Target: an estimated Vickers hardness of 26.9 GPa, with a tolerance of 0.5 GPa. Candidates: 10 crystals that contain gallium. Each is calculated in turn with PBEsol in VASP.

The table below lists the volume per atom for each candidate, taken from earlier calculations.

```
candidate,volume per atom (Å³)
GaBN2 (P-4m2),8.358
Ga3InAs4 (P-4m2),24.009
Ga4SbAsP2 (Pmm2),22.642
Ga3In2Sb5 (Imm2),30.898
GaB3P4 (P-43m),13.498
Al5GaN6 (P31m),10.612
GaAl3As4 (P-4m2),22.878
Ga3InN4 (P-4m2),12.309
GaB2SbP2 (P3m1),16.463
GaIn2SbAs2 (Cm),28.250
```

For crystals that contain gallium, earlier results show that the estimated Vickers hardness is mostly lower where the volume per atom is larger. We let this guide the search.

For GaIn2SbAs2, the first crystal calculated, the estimated Vickers hardness is 4.2 GPa.

Because the result is too low, Al5GaN6 is calculated next. Its volume per atom of 10.612 Å³ is smaller, and it yields 17.7 GPa.

That's too low, so next is a crystal with a smaller volume per atom: GaBN2, at 8.358 Å³. It gives 27.1 GPa.

This crystal meets the target, and the search ends after three runs.